The bulk modulus across crystals that contain cadmium: looking for a given value

The goal is to find which of 10 crystals that contain cadmium has a bulk modulus of 40 GPa, within 5 GPa. The bulk modulus is calculated with MACE-MPA-0 in MACE 0.3.16, one candidate at a time.

The table below lists the volume per atom of each candidate. These values come from earlier calculations.

```
candidate,volume per atom (Å³)
CaZn2CdO4 (P3m1),14.939
BeCdO2 (Pmn2_1),10.713
CdNiO2 (Fd-3m),11.442
Cd4SiSnO8 (P2/m),12.307
Mg3Cd2O5 (Immm),11.288
Cd4HgTe5 (Imm2),36.858
ZnBeCdS3 (P3m1),20.092
HoGa3Cd2Co (P-4m2),19.477
CdGeO3 (R-3c),10.763
Mn2GaCdNi4 (R-3m),13.097
```

We use a trend to guide the search. For crystals that contain cadmium, earlier results link a larger volume per atom to a lower bulk modulus in most cases.

The first candidate is BeCdO2. Its bulk modulus comes out as 134 GPa.

Since the value is too high, the search moves to a larger volume per atom. The next candidate is HoGa3Cd2Co, with 19.477 Å³. It gives 74 GPa.

This is too high. The next choice is ZnBeCdS3, which has a larger volume per atom of 20.092 Å³. Its result is 63 GPa.

This result is too high. So the next candidate should have a larger volume per atom. I chose Cd4HgTe5, with a volume per atom of 36.858 Å³. It gives 34 GPa.

After four runs, no matching crystal was found. The search rule and the earlier results set the expected volume per atom between 20.092 Å³ and 36.858 Å³. However, no untried candidate has a volume per atom in this interval. The nearest result belongs to Cd4HgTe5, with a value of 34 GPa.